## A chosen maximum zone-centre phonon frequency without LO shift for B (R-3m), reached by varying the biaxial strain in the (10-10) plane

At which biaxial strain in the (10-10) plane does the maximum zone-centre phonon frequency without LO shift of B (R-3m) reach 1253.96 cm⁻¹, within 4.00 cm⁻¹? Calculations with PBEsol in VASP 6.6.1 should answer this. The available settings are -2.4, -1.6, -0.8 and 0 %, and no others.

We start at 0 % and get 1182.72 cm⁻¹.
We started at the end of the range, and the result came out too low. That leaves settings on one side only. Next is -0.8 %, which gives 1205.81 cm⁻¹.
A linear estimate from the last two points puts the target near -2.47 %. We run the closest available setting, -2.4 %, and get 1254.09 cm⁻¹.
Close enough to the target of 1253.96 cm⁻¹. The search ends after three runs.